Target mean nearest-neighbour distance among crystals that contain arsenic

Among 13 crystals that contain arsenic, we look for one with a mean nearest-neighbour distance of 2.54 Å within 0.01 Å. The mean nearest-neighbour distance is calculated for one candidate at a time with SevenNet-l3i5 in SevenNet 0.13.0. The candidates and their known mean atomic masses are listed below.

```json
[
  {"candidate": "Al5SbAs3P", "structure": "R3m", "mean atomic mass (u)": 51.2},
  {"candidate": "Mn2AgAuAs2", "structure": "P-4m2", "mean atomic mass (u)": 94.1},
  {"candidate": "Al2Ga3AsP4", "structure": "Imm2", "mean atomic mass (u)": 46.2},
  {"candidate": "Ga8AsP7", "structure": "F-43m", "mean atomic mass (u)": 53.1},
  {"candidate": "In2AsP", "structure": "P-4m2", "mean atomic mass (u)": 83.9},
  {"candidate": "FePtAs", "structure": "P-62m", "mean atomic mass (u)": 108.6},
  {"candidate": "CoPdBiAs", "structure": "Pmm2", "mean atomic mass (u)": 112.3},
  {"candidate": "Li2SbAsO6", "structure": "R-3", "mean atomic mass (u)": 30.7},
  {"candidate": "GaIn3As3P", "structure": "Amm2", "mean atomic mass (u)": 83.7},
  {"candidate": "Al2GaInAs2P2", "structure": "P3m1", "mean atomic mass (u)": 56.3},
  {"candidate": "Al6Sb3As2P", "structure": "P31m", "mean atomic mass (u)": 59.0},
  {"candidate": "MoAs", "structure": "NiAs type", "mean atomic mass (u)": 85.4},
  {"candidate": "Na3AsSe3", "structure": "R3c", "mean atomic mass (u)": 54.4}
]
```

We rely on a trend found in earlier results for crystals that contain arsenic. A higher mean atomic mass there mostly comes with a larger mean nearest-neighbour distance. This trend informs which candidate to try. For Mn2AgAuAs2, the first candidate, the mean nearest-neighbour distance is 2.64 Å. This result is too high, so the next candidate should have a lower mean atomic mass. It is GaIn3As3P, with a mean atomic mass of 83.7 u, and gives 2.55 Å. This crystal is the one that was sought. Its value matches the target of 2.54 Å within the tolerance.